Which strain along [0001] under uniaxial stress brings MoSiC2 (P6_3mc) to the wanted volume per atom

You wanted to know at which strain along [0001] under uniaxial stress MoSiC2 (P6_3mc) has a volume per atom of 11.431 Å³, to within 0.008 Å³. I ran PBEsol in GPAW 26.7.0 at several settings to find out. Keep in mind that the calculations can only be done at -1, 0, +1 and +2 %.

I started at +1 %, which gave 11.544 Å³. With the current value too high, and given that stretching a crystal usually gives it more volume, the sensible next step was -1 %. It produced 11.435 Å³. With that, the target of 11.431 Å³ is met within the tolerance, and the search is done.